Finding the right pressure for a chosen minimum direct gap in ScGaIn2O6 (P-6m2)

At which pressure does the minimum direct gap of ScGaIn2O6 (P-6m2) reach 2.042 eV, within 0.020 eV? Calculations with PBE in VASP can answer this. Runs were possible at a fixed set of settings only. These were 0, 2, 4, 6 and 8 GPa.

The search begins at 0 GPa, with a result of 1.807 eV. A value that is too low at an end of the range leaves just one direction to go. So the search moves to 2 GPa. This run gives 1.889 eV. A linear estimate puts the target at roughly 5.7 GPa. We try 6 GPa, the nearest setting, and get 2.045 eV. The result at 6 GPa, 2.045 eV, is within range of 2.042 eV. So 6 GPa is the answer, after three runs.